The question was which of 10 crystals of space group Amm2 would give a mean nearest-neighbour distance of 2.0691 Å, with a tolerance of 0.0100 Å. Candidates were calculated one after the other with PBEsol in ABINIT.

For all candidates, the mean atomic mass was available in advance, as listed in the following table.

| candidate | mean atomic mass (u) |
|---|---|
| HfTiPb2O6 | 73.7 |
| Sr2ZrPbO6 | 57.0 |
| TaMoSi3Ge | 72.3 |
| AlGa2InP4 | 50.6 |
| RbNbO3 | 45.3 |
| K2TaNbO6 | 44.8 |
| NaNbO3 | 32.8 |
| SrTiO3 | 36.7 |
| KNbO3 | 36.0 |
| LiNbO3 | 29.6 |

For crystals of space group Amm2, earlier results had shown that the mean atomic mass and the mean nearest-neighbour distance mostly rose together, with a higher mean atomic mass giving a larger mean nearest-neighbour distance. We relied on this when choosing. RbNbO3 was taken first, and its mean nearest-neighbour distance came out at 2.0804 Å. The result was above the target, and we moved to a lower mean atomic mass with K2TaNbO6 (44.8 u), which gave 2.1099 Å. Against expectation from the rule of thumb, the value for K2TaNbO6 moved away from the target, so other factors besides mean atomic mass played a part. The search was continued. With the result too high, we chose SrTiO3, whose mean atomic mass of 36.7 u was lower. Its calculation gave 2.0684 Å. This crystal met the requirement, and no further candidates were checked.